## Determination of the biaxial strain in its plane required for a target ionisation energy in GaIn3Se4 (single layer)

For GaIn3Se4 (single layer), the biaxial strain in its plane required to bring the ionisation energy to 5.86 eV, within 0.01 eV, was established by a series of PBEsol calculations with GPAW. The search is limited to the values 0, +1, +2 and +4 %, at which calculations can be performed.

A value of 5.96 eV resulted from the initial run at 0 %.

The first run sat at the edge of the available settings and exceeded the target. The search therefore moved inward to +1 %, where the result was 5.91 eV.

From a straight line through the two most recent points, the target is expected at about +2.0 %. The run at +2 %, the nearest available setting, yielded 5.86 eV.

With this value, the target is reproduced within the tolerance, and the search was terminated.

The runs described above are summarized below in chronological order.

\begin{tabular}{lr}
\hline
strain (\%) & ionisation energy (eV) \\
\hline
0 & 5.96 \\
1 & 5.91 \\
2 & 5.86 \\
\hline
\end{tabular}